## Finding the pressure at which ScAlP2 (P3m1) reaches a target volume per atom

The goal is a volume per atom of 22.3 Å³ for ScAlP2 (P3m1), within 0.1 Å³, by adjusting the pressure. The runs below were done with PBE in Quantum ESPRESSO. The set of settings is fixed at 0, 1, 2 and 4 GPa, and runs outside that set are not possible.

A first run at 0 GPa comes out at 23.5 Å³. The value so far is too high. Since pressure lowers the volume per atom, the next setting to try is 2 GPa, which gives 22.9 Å³.

The linear estimate from the last two runs is about 4.0 GPa. The nearest setting I can use is 4 GPa, and it gives 22.3 Å³. This result is close enough to 22.3 Å³, and the search ends after three runs.

For reference, the table below lists every run from above in the order they were run.

| pressure (GPa) | volume per atom (Å³) |
|---|---|
| 0 | 23.5 |
| 2 | 22.9 |
| 4 | 22.3 |